The lattice parameter a of SrCaTiSnO6 (Pmmm) should come to 3.96 Å, within 0.01 Å. Runs with rigid-ion Morse in LAMMPS 22 Jul 2025 search for the pressure that gives it. Settings are limited to 0, 2.5, 5, 7.5 and 10 GPa.

The search starts at 5 GPa, which gives 3.94 Å. The current result is too low. This points to 0 GPa, because pressure usually shortens the lattice parameters, and the run at 0 GPa gives 3.98 Å.

From the last two runs, a straight line points to about 2.5 GPa. Running at the nearest setting, 2.5 GPa, gives 3.96 Å. This meets the target of 3.96 Å within tolerance, and no further runs are needed.